This search covers 11 crystals of space group I-4 that contain phosphorus. The goal is a band gap of 1.184 eV within 0.050 eV, and we calculate candidates one at a time using r2SCAN+D3(BJ)-ATM in the unnamed plane-wave code.

The table below lists the volume per atom for each candidate, taken from earlier calculations.

| candidate | volume per atom (Å³) |
|---|---|
| MgCdSn2P4 | 24.956 |
| In5As4P | 27.595 |
| CaCdSn2P4 | 26.907 |
| MgCdSi2P4 | 20.804 |
| Ga4SbAsP2 | 22.524 |
| SrCdSn2P4 | 27.463 |
| Mg2VGaP4 | 21.779 |
| Mg2SiGeP4 | 21.202 |
| MgZnSiGeP4 | 20.211 |
| Ag2AsPN4 | 11.783 |
| Zn2SiGeP4 | 19.183 |

Earlier results for crystals of space group I-4 that contain phosphorus show that those with a larger volume per atom mostly have a smaller band gap, which helps choose where to look next.

The first candidate is MgZnSiGeP4, and its band gap comes out as 1.573 eV. The value lies above the target, and Ga4SbAsP2, whose volume per atom of 22.524 Å³ is larger, is tried next. The result is 1.169 eV. With that, the crystal we were after is found, after two runs.